Finding the strain along [001] under uniaxial stress that gives BaLiAgGeSe4 (I-4) a wanted volume per atom

The task is to find the strain along [001] under uniaxial stress at which the volume per atom of BaLiAgGeSe4 (I-4) reaches 26.18 Å³, within 0.02 Å³. We answer it with WC calculations in SIESTA. Calculations are available only at 0, +1, +2 and +3 %, so the answer has to be chosen from among these settings.

The search opens with a run at 0 %, which gives 25.79 Å³.

We know that stretching a crystal usually gives it more volume. With the value so far too low, this tells us to continue with +2 %, and that run yields 26.06 Å³.

A linear estimate based on the last two runs gives about +2.9 %. The nearest possible setting, +3 %, yields 26.18 Å³.

This meets the target of 26.18 Å³ within the tolerance, which ends the search.